Which of 10 crystals that contain strontium has a degree of spin polarisation near the Fermi level of 14.65 %, within 3.00 %? We calculated the degree of spin polarisation near the Fermi level with SCAN in VASP, one candidate at a time. All structures used here were relaxed beforehand with PBE. For all candidates, the mean atomic mass is known in advance, as listed below.

```
candidate,mean atomic mass (u)
SrRuO3 (I4/mcm),47.3
Sr2RuSnO6 (P4/mmm),49.1
SrMnPb2 (I4/mmm),139.2
Sr2RuSnO6 (C2/m),49.1
Sr2NbRuO6 (I4/m),46.5
BaSrCrBiSe6 (F-43m),96.0
SrMnSi2 (I4/mmm),49.7
Sr2VO4 (I4/mmm),41.5
BaSrFeBiSe6 (F-43m),96.4
BaSrRu2O6 (Imm2),52.3
```

For crystals that contain strontium, earlier results indicate that the degree of spin polarisation near the Fermi level is mostly lower where the mean atomic mass is higher. The search made use of this relation. The search started with Sr2NbRuO6, whose degree of spin polarisation near the Fermi level comes out as 99.90 %. With the value above the target, the search moved to BaSrFeBiSe6, a crystal with a higher mean atomic mass (96.4 u), which gives 25.12 %. Since the result is too high, SrMnPb2, whose mean atomic mass is higher at 139.2 u, was calculated next, giving 15.82 %. With the tolerance met, this crystal is identified as the one sought.